The question is which of 10 crystals that contain tantalum has a minimum direct gap of 3.959 eV within 0.090 eV. To answer it, we calculate the minimum direct gap with revPBE in GPAW 26.7.0, taking the candidates one by one. The starting point for these calculations was a set of structures already relaxed with PBE.

We already know the mean atomic mass of all the candidates, and it is given in the following table.

| candidate | mean atomic mass (u) |
|---|---|
| Ta2O5 (Pmm2) | 63 |
| Sr2TaAlO6 (P4/mmm) | 48 |
| Na2TaNbO6 (C2) | 42 |
| Ba2TaBiS6 (Fm-3m) | 86 |
| Ba2TaBiO6 (C2/m) | 76 |
| TaAlPb2O6 (P4/mmm) | 72 |
| Ba2TaBiO6 (R-3) | 76 |
| Li2TaNbO6 (C2) | 38 |
| Li2TaNbO6 (R3) | 38 |
| Ta2O5 (Pbam) | 63 |

Since earlier results for crystals that contain tantalum mostly pair a higher mean atomic mass with a smaller minimum direct gap, we can use the mean atomic mass to steer the search among these candidates.

The search opens with Ta2O5 (Pbam), whose calculated minimum direct gap is 2.748 eV.

Since the value is too low, the search turns to a lower mean atomic mass, choosing Na2TaNbO6 (42 u). It gives 3.942 eV.

This crystal thus meets the target of 3.959 eV within the tolerance, and the search is complete after two runs.